We have 8 crystals of space group P4_2/mnm and want one with a maximum zone-centre phonon frequency without LO shift of 757.47 cm⁻¹, allowing 20.00 cm⁻¹. Calculations with LDA in VASP are made for one candidate at a time. The volume per atom of each candidate is known from earlier calculations and is listed below.

\begin{tabular}{lr}
\hline
candidate & volume per atom (Å³) \\
\hline
HfO2 & 12.093 \\
BeO & 6.958 \\
MgO & 12.025 \\
ZnO & 11.965 \\
CdO & 16.419 \\
SiO2 & 7.720 \\
TiO2 & 10.106 \\
MgTe & 33.894 \\
\hline
\end{tabular}

Among crystals of space group P4_2/mnm, a larger volume per atom has mostly gone together with a lower maximum zone-centre phonon frequency without LO shift in earlier results, and this guides our choice.

We begin with BeO, for which the calculation gives 988.86 cm⁻¹.

This is too high, so we turn to a crystal with a larger volume per atom: HfO2, whose volume per atom is 12.093 Å³. It gives 817.93 cm⁻¹.

The value lies above the target. Moving to a larger volume per atom, we calculate CdO, whose volume per atom is 16.419 Å³, and get 505.24 cm⁻¹.

With three runs completed, the search has found nothing, and it is worth seeing why it stops. The rule guiding the search, applied to the results so far, calls for a volume per atom between 12.093 Å³ and 16.419 Å³ when aiming at 757.47 cm⁻¹. No untried candidate falls between those values. The closest we came was 817.93 cm⁻¹, for HfO2.